The question addressed is which biaxial strain in the (001) plane brings the product of resistivity and mean free path of WSi2 (I4/mmm) to 51.3 ×10⁻¹⁶ Ω m², within 0.4 ×10⁻¹⁶ Ω m². Answers are obtained from r2SCAN calculations carried out in the unnamed code. Calculations are available only at the following settings: -2.25, -1.5, -0.75 and 0 %.

At -0.75 %, the initial calculation yields 49.5 ×10⁻¹⁶ Ω m². As the result falls short of the target and its dependence on the setting is not yet known, a second point is taken at -1.5 %, which gives 47.2 ×10⁻¹⁶ Ω m². A linear estimate from the last two runs places the target near -0.16 %. The closest setting available is 0 %, which yields 51.4 ×10⁻¹⁶ Ω m². With this result inside the tolerance, the search is complete after three runs.